**Searching crystals of space group Cm that contain sulfur for a target minimum direct gap**

The search asks which of 13 crystals of space group Cm that contain sulfur has a minimum direct gap of 1.279 eV, within 0.040 eV. The minimum direct gap is calculated with LDA in CP2K 2026.2, one candidate at a time. The crystal structures used here had already been relaxed with PBE+D3(BJ) before these calculations were run.

The table below gives the mean atomic mass of each candidate, which was already known before the search began.

```
candidate     mean atomic mass (u)
Sc2Sb2Te3S3                     81
In6TeSe4S                       97
Bi2Sb2Te3S3                    114
In2SeS                          85
Mo2TeS3                         69
MoSeS                           69
AlGaIn4Se3S3                    74
Ga2In2TeS3                      74
Mo4Se7S                         81
Ga2In4Se5S                      85
Ga3Se2S                         67
In6TeSe2S3                      89
Sb4Te4SeS                      111
```

Among crystals of space group Cm that contain sulfur, earlier results indicate that a higher mean atomic mass mostly goes with a smaller minimum direct gap, so the search was steered by the mean atomic mass of each candidate. The search starts with Mo4Se7S, whose minimum direct gap comes out at 1.115 eV. The value falls short, so AlGaIn4Se3S3 is calculated next, as its mean atomic mass of 74 u is lower. This gives 1.298 eV. This crystal is therefore the one the search was looking for, found after two runs.